Adjusting biaxial strain in the (110) plane to reach a set volume per atom for Pt (fcc)

This section looks for the biaxial strain in the (110) plane at which the volume per atom of Pt (fcc) is 14.980 Å³, within 0.009 Å³. All runs use PBEsol in the unnamed plane-wave code. Calculations can be carried out only at the following settings: -0.5, 0, +0.5 and +1 %.

The search starts at 0 %, which gives 15.034 Å³. It is known that stretching a crystal usually gives it more volume. With the current value too high, the search moves to -0.5 %, and the run returns 14.984 Å³. This is within the tolerance of the target, and the search ends.